Target minimum direct gap of AlN (wurtzite): search over biaxial strain in the (0001) plane

The biaxial strain in the (0001) plane at which the minimum direct gap of AlN (wurtzite) comes to 4.64 eV, within 0.02 eV, is sought. Calculations were performed with AM05 in SIESTA. No settings other than -2.25, -1.5, -0.75 and 0 % were considered in the calculations.

A first run is made at 0 %. It gives 4.24 eV.
A value that was too low was obtained in the first run, which used one of the two extreme settings. The remaining candidates all lay on one side, and −0.75 % was taken next. The result was 4.40 eV.
The direction of the last step was correct, but the step was too small. A run at −1.5 %, further in the same direction, gives 4.56 eV.
The last step did not go far enough, although in the right direction. The next run is made at −2.25 %, yielding 4.63 eV.
This value lies within the tolerance, so the search was concluded after four runs.

All runs described above are listed in the table below, in the order in which they were carried out.

| strain (%) | minimum direct gap (eV) |
|---|---|
| 0 | 4.24 |
| −0.75 | 4.40 |
| −1.5 | 4.56 |
| −2.25 | 4.63 |